The aim is to find, among 10 films that contain antimony, one with an ionisation energy of 4.75 eV, within 0.06 eV. We calculate the ionisation energy for one candidate at a time with PBEsol in the unnamed plane-wave code. The band gap of every candidate is already known from earlier calculations:

```
candidate           crystal structure    film  band gap (eV)
Al2Ga3SbP4(11-20)                 R3m   3.9 Å            1.8
SbPO4(010)                     P2_1/m  14.6 Å            3.7
KNa2SbS4(001)                   I-42m   3.9 Å            2.4
Ga5SbAs2P2(100)                  Imm2   8.0 Å            0.6
La2SbTe3(100)                  P4/nmm   8.8 Å            0.3
GaIn4Sb5(11-20)                   R3m   4.6 Å            1.0
AlIn4Sb2P3(010)                    Cm   6.4 Å            0.5
Al2Ga3InSb6(10-10)               P31m  13.1 Å            0.7
AlGaIn3Sb5(11-20)                 R3m   4.5 Å            1.1
In4CdSb4S(11-20)                  R3m   6.8 Å            0.4
```

Among films that contain antimony, a larger band gap has mostly gone with a higher ionisation energy in earlier results, and the search uses that as a guide.

The first candidate is Ga5SbAs2P2(100), with an ionisation energy of 4.68 eV. Too low. We move to a larger band gap and try GaIn4Sb5(11-20) (1.0 eV), which gives 4.83 eV. The last two results, joined by a straight line, point to a band gap near 0.8 eV. Of the remaining crystals, Al2Ga3InSb6(10-10) fits best (0.7 eV). Its result is 4.75 eV. The search ends with Al2Ga3InSb6(10-10), at 4.75 eV, which meets the target of 4.75 eV.